The question for this entry: which of 12 crystals that contain nitrogen has a density of 4.6 g/cm³, within 0.3 g/cm³? We calculate the density with r2SCAN in VASP, one candidate at a time. For every candidate we already know the mean atomic mass. It is listed below.

```
candidate	structure	mean atomic mass (u)
Ta2Nb2CN3	I4/mmm	75
CrMo2SiN4	P-6m2	41
YSc3AlN5	Cm	32
Ti2VCN2	P3m1	31
LaInN2	P4/mmm	70
Zr2Hf3TiN6	C2/m	71
HfTiNbN3	Imm2	60
Zr4NbN5	Immm	53
InH3NF3	Aem2	24
Sc4InN5	C2/m	36
AlIn4As3N2	Cm	74
Al6AsP2N3	P3m1	28
```

Earlier results for crystals that contain nitrogen show that those with a higher mean atomic mass mostly have a higher density. We use this to guide the choice among the candidates. We start with Al6AsP2N3, which gives 3.1 g/cm³. Below target, so we go to CrMo2SiN4, whose mean atomic mass is higher at 41 u. Result: 7.5 g/cm³. The linear estimate says a mean atomic mass of about 32 u. We pick YSc3AlN5, whose mean atomic mass of 32 u is the closest available, and obtain 4.6 g/cm³. That is close enough to 4.6 g/cm³, and this crystal is the one we were after.